Calculations in UPET with PET-OMAD-S are used here. They should find the share of Sn replaced by Si at which Sn (diamond) reaches a bulk modulus of 50 GPa, within 2 GPa. We may pick from 0, 37.5, 50, 87.5 and 100 %. No other setting can be run.

First try: 0 %. This gives 42 GPa. At the end of the range, the first run gave a value that is too low. That leaves settings on one side only. Next is 37.5 %, which gives 51 GPa. This is within the tolerance. The search ends. Interpolating between the runs, the value would be exactly 50 GPa near 33.3 %.